Required strain along [001] under uniaxial stress for a target uniaxial stress in Fe2CoNi5 (Pmmm)

The uniaxial stress of Fe2CoNi5 (Pmmm) depends on the strain along [001] under uniaxial stress. Target: 4.35 GPa, tolerance 0.40 GPa. Each run is a PBEsol calculation in VASP. The run grid is fixed at -2.4, -1.2, +1.2 and +2.4 %. Points between these settings cannot be run.

First run, at -2.4 %: -4.05 GPa. The value so far is too low. Since more stretching needs more tensile stress, the next setting is -1.2 %. It gives -2.09 GPa.

A linear estimate puts the target near +2.7 %. The run at +2.4 %, the nearest available, gives 4.17 GPa. The result is close enough to 4.35 GPa. The search ends here, after three runs.